### Finding a target substitution energy among tin-doped crystals

The goal is a crystal with a substitution energy of 1.05 eV. A deviation of up to 0.20 eV is accepted. There are 10 tin-doped crystals to choose from. We calculate them one by one with PBEsol in VASP 6.6.1. Earlier calculations provide the change in volume per atom for each candidate, as listed in the table.

| candidate | crystal structure | defect | change in volume (%) |
|---|---|---|---|
| LaFeSb2O6 | R3 | Sn-doped, cell of 30 atoms | -3.20 |
| Zr2Hf2CN3 | P3m1 | Sn-doped, cell of 32 atoms | 0.76 |
| PbO2 | P4_2/mnm | Sn-doped, cell of 24 atoms | -1.85 |
| AlGaO3 | R-3 | Sn-doped, cell of 40 atoms | 2.93 |
| Na3Sb | Cmcm | Sn-doped, −1.2% biaxial strain in the (11-20) plane, cell of 32 atoms | 0.29 |
| C | Ia-3 | Sn-doped, cell of 32 atoms | 9.42 |
| AlNi | CsCl type | Sn-doped, cell of 32 atoms | 1.91 |
| ZrHg3 | Cu3Au type | Sn-doped, cell of 32 atoms | 1.45 |
| Ti2Nb2CN3 | Pmmm | Sn-doped, cell of 32 atoms | 2.41 |
| MgIn2S4 | I4_1/amd | Sn-doped, cell of 28 atoms | 0.57 |

The choice follows a trend seen in earlier results for tin-doped crystals. Those with a larger change in volume per atom mostly have a higher substitution energy.

The first candidate is Sn-doped MgIn2S4. Its substitution energy comes out at 0.84 eV. The result is too low. We turn to a larger change in volume per atom and choose Sn-doped ZrHg3 (1.45 %). It yields 1.07 eV. This is the crystal that was looked for. The search took two runs.